Which of 14 crystals that contain vanadium has a mean nearest-neighbour distance of 2.4118 Å, within 0.0300 Å? We calculate the mean nearest-neighbour distance with PBEsol in the unnamed code, one candidate at a time.

The table below gives the known mean atomic mass of each candidate.

| candidate | structure | mean atomic mass (u) |
|---|---|---|
| LiNbVO4 | P4_322 | 31 |
| TaVSi2 | R-3m | 72 |
| V2Ru3Ge2 | R3m | 79 |
| V2ZnAl5 | Cmmm | 38 |
| Hf2Ti3VN6 | Cm | 53 |
| NbVO4 | Imm2 | 35 |
| TaVSe5 | P-1 | 90 |
| Ti2NbVO8 | P1 | 31 |
| TaVSe8 | P422 | 86 |
| V3Ga | Pm-3n | 56 |
| Zr2VWO8 | Cmmm | 45 |
| NbV3 | P4/mmm | 61 |
| VWO5 | I4mm | 45 |
| VS | WC type | 42 |

Earlier results for crystals that contain vanadium link the two properties: a higher mean atomic mass mostly comes with a larger mean nearest-neighbour distance. This holds for crystals that contain vanadium, and we use it to guide the choice.

First up is NbVO4, with a mean nearest-neighbour distance of 1.8567 Å. Too low. The next candidate should have a higher mean atomic mass. We choose TaVSi2, whose mean atomic mass is 72 u, and get 2.4522 Å. This is too high, so we go to a crystal with a lower mean atomic mass. That is NbV3, with 61 u. Its result is 2.6393 Å. The rule of thumb fails for NbV3. Its result is further from the target. Other things matter besides the mean atomic mass. We go on. We are above the target. So we look for a lower mean atomic mass. Zr2VWO8, at 45 u, gives 1.9753 Å. A linear estimate through the last two points gives a mean atomic mass of about 56 u. Among the remaining crystals, V3Ga is nearest (56 u). We get 2.4309 Å. This is the crystal we were looking for.